The question: at which pressure does the band gap of ZnCdTe2 (R3m) reach 2.12 eV, within 0.01 eV? We answer it with PBE0@PBE calculations in GPAW. Geometry: relaxed with PBE before the calculations shown here. Runs are possible only at 0, 0.5, 1 and 2 GPa.

We start at 0 GPa. The result is 2.03 eV.

As the first run was made at an end of the range and fell short, there is just one direction left to explore. Trying 0.5 GPa gives 2.08 eV.

Draw a straight line through the last two points. It hits the target near 0.90 GPa. The next run is at 1 GPa and gives 2.12 eV.

This meets the target of 2.12 eV. The search took three runs.